Goal: a minimum direct gap of 2.6 eV, within 0.1 eV, among 11 crystals of space group C2/m that contain oxygen. The minimum direct gap comes from PBEsol calculations in VASP 6.6.1, one candidate at a time. The formation energy of each candidate is known from earlier calculations and is listed below.

```
candidate   formation energy (eV/atom)
Sr2PtSeO6                      -1.6500
BaHf2O5                        -3.4664
Rb3GaO3                        -1.6215
LiAg7O4                        -0.3051
NbAlO4                         -2.9539
AgSbO2                         -0.8587
Sc2Si2O7                       -3.2739
La3AgAu2O6                     -2.2389
LaY5Ta2O14                     -3.5194
BaMg2Hg3O6                     -1.5705
LaInAu2O4                      -1.5747
```

Among crystals of space group C2/m that contain oxygen, the formation energy and the minimum direct gap have mostly moved in opposite directions in earlier results: where the formation energy is higher, the minimum direct gap is usually smaller. The search uses this as a guide.

Starting with BaHf2O5, the minimum direct gap is 3.8 eV.

Since the value is too high, a higher formation energy is needed. La3AgAu2O6 has -2.2389 eV/atom and gives 2.6 eV.

That matches the target of 2.6 eV, and the search stops after two runs.